**Tuning the mean nearest-neighbour distance of Sc2O3 (R-3c) through the strain along [1-100] under uniaxial stress**

Calculations with PET-OMat-S in UPET locate the strain along [1-100] under uniaxial stress at which the mean nearest-neighbour distance of Sc2O3 (R-3c) comes to 2.0683 Å, accepting a deviation of 0.0010 Å. We compute this quantity only at -3, -2, -1 and 0 %.

The first run, at 0 %, gives 2.0787 Å. Because stretching a crystal usually moves its atoms apart and the present value is too high, we choose -2 % as the next setting. It gives 2.0662 Å. We place the next run at -1 %, between -2 % and 0 %, whose results bracket the target, and obtain 2.0722 Å. The search ends without a match. Setting -2 % gives the closest result, 2.0662 Å, while the target of 2.0683 Å falls between the values for -2 % and -1 %. Interpolating linearly, we estimate that the target corresponds to about -1.7 %.